The question was what shear strain between [1-100] and [11-20] brings the mean nearest-neighbour distance of RbSn2AsBr2 (P-6m2) to 3.1179 Å, give or take 0.0005 Å. I searched for the answer with PBEsol in SIESTA. Runs are possible only at 0, +0.75, +1.5 and +2.25 %.

My first run, at 0 %, gave 3.1275 Å. The value from my first run was too high, and that run had used the last setting available in that direction. That left one side only, so I tried +0.75 % and got 3.1243 Å. The last two runs, joined by a straight line, point to about +2.25 %. I went with +2.25 %, the closest I could do, which gave 3.1179 Å. Close enough to the target, so I stopped here.